Biaxial strain in the (0001) plane needed for a chosen mean nearest-neighbour distance in Hf2Ta2NbC5 (R-3m)

This search uses PBE in CP2K to find out at which biaxial strain in the (0001) plane the mean nearest-neighbour distance of Hf2Ta2NbC5 (R-3m) comes to 2.2644 Å, within 0.0020 Å. Runs can be done only at -2, -1, 0, +1 and +2 %, and at no other settings.

At 0 %, the first result is 2.2485 Å. The current value is too low. It is known that stretching a crystal usually moves its atoms apart, so +1 % is the sensible next setting. It gives 2.2592 Å.

Since the last step helped but fell short, we continue to +2 %. The result is 2.2701 Å. No setting hits the target. +1 % and +2 % are neighbouring settings whose results bracket 2.2644 Å, but neither is within tolerance. The closer one is +1 %, at 2.2592 Å, and a straight line between the two results crosses 2.2644 Å at about +1.5 %.

The table below lists every run described above, in the order in which it was made.

| strain (%) | mean nearest-neighbour distance (Å) |
|---|---|
| 0 | 2.2485 |
| 1 | 2.2592 |
| 2 | 2.2701 |